# Finding the right pressure for the density of CoCuAu (P3m1)

In this part we want to find the pressure at which the density of CoCuAu (P3m1) reaches 13.738 g/cm³, within 0.030 g/cm³. To answer this we ran calculations with PBEsol in SIESTA. The runs were limited to 0, 2.5, 5, 7.5 and 10 GPa, so no other settings were available to us.

At 10 GPa, the result is 13.867 g/cm³.
Our current value is too high. From physics we expect that pressure raises the density. Following that, we chose 5 GPa, and it gave 13.554 g/cm³.
Following a straight line through the two latest points, the target should be at roughly 7.9 GPa. At 7.5 GPa, the closest setting available, we get 13.719 g/cm³.
This meets the target of 13.738 g/cm³ within the tolerance, which ends the search.